For TaNbO5 (P2/m), which shear strain between [010] and [100] brings the minimum direct gap to 4.169 eV? We accept a result within 0.003 eV. Calculations are done with HSE06@PBE, using GPAW. These calculations start from structures relaxed with PBEsol. Runs are possible only at 0, +1.12, +2.25 and +3.38 %.

The search begins at +1.12 %, where the value is 4.022 eV. Too low. With one point the direction is unclear. A second run at 0 % gives 4.021 eV. The change was in the wrong direction. We switch sides and run at +3.38 %. It gives 4.177 eV. So the answer lies between +1.12 % and +3.38 %. Next we try +2.25 %. Result: 4.170 eV. The tolerance is met, and no further run is needed. To hit 4.169 eV exactly, the setting would be about +2.24 %. This is an interpolation between the runs.